At what share of Se replaced by Te does the density of ZnBe3Se3S (R3m) reach 4.2 g/cm³, within 0.1 g/cm³? We answer this with calculations using PBE in the unnamed code. Only the following settings are available for runs: 0, 33.3, 66.7 and 100 %.

The first run, at 100 %, gives 4.8 g/cm³. The result at the extreme setting exceeds the target, which leaves settings on a single side. Of these, 66.7 % is the next to run, and it returns 4.6 g/cm³. From a straight line through the last two points we estimate 0 %. The closest setting available is 0 %, giving 4.2 g/cm³. We have reached the target of 4.2 g/cm³ within the tolerance, which ends the search.